# Selection by minimum direct gap from crystals that contain aluminium

Target: minimum direct gap of 0.601 eV (tolerance 0.100 eV). Candidates: 13 crystals that contain aluminium. Method: PBE, Quantum ESPRESSO, one candidate per run. Table: formation energy per candidate, from earlier calculations.

| candidate | formation energy (eV/atom) |
|---|---|
| ScAlCu2O4 (P-3m1) | -2.14 |
| InAlN2 (Cm) | -0.57 |
| AlCuSiSe4 (I-4) | -0.53 |
| Al5In2Sb2As5 (R3m) | -0.31 |
| AlGa2N3 (I-4m2) | -0.76 |
| Al4SbAsP2 (Cm) | -0.43 |
| Al5SbAs3P (R3m) | -0.42 |
| Al4GaAsP4 (Cm) | -0.57 |
| Zn2Al2O5 (P6_3/mmc) | -2.20 |
| ScAl3O6 (R3) | -3.07 |
| LuYAl2O6 (Fm-3m) | -3.14 |
| AlIn4P5 (I-4) | -0.32 |
| Al2AsP (R3m) | -0.55 |

In earlier results for crystals that contain aluminium, formation energy and minimum direct gap mostly move in opposite directions: a higher formation energy means a smaller minimum direct gap. This informs which candidate is tried.

Al4SbAsP2 is calculated first. Result: 0.931 eV. Since the value is above the target, Al5In2Sb2As5 is chosen for its higher formation energy (-0.31 eV/atom). Result: 0.261 eV. The value is too low. Al5SbAs3P, whose formation energy is lower at -0.42 eV/atom, is calculated next and gives 0.595 eV. Search complete: this crystal meets 0.601 eV.